# Finding the right pressure for a chosen lattice parameter b in LiCuO2 (C2/m)

The goal is a lattice parameter b of 2.7459 Å for LiCuO2 (C2/m), give or take 0.0020 Å. The question is what pressure gets there. We use optB88-vdW calculations in SIESTA 5.4.2 to find out. Runs were possible at a fixed set of settings only. These were 0, 2.5, 5 and 10 GPa.

The search begins at 0 GPa, with a result of 2.7621 Å. It is known that pressure usually shortens the lattice parameters. With the value too high, the search turns to 2.5 GPa. The result there is 2.7530 Å. Draw a straight line through the last two points. It reaches the target near 4.5 GPa. At 5 GPa, the nearest option, the result is 2.7456 Å. The value is within the tolerance. No further runs are needed.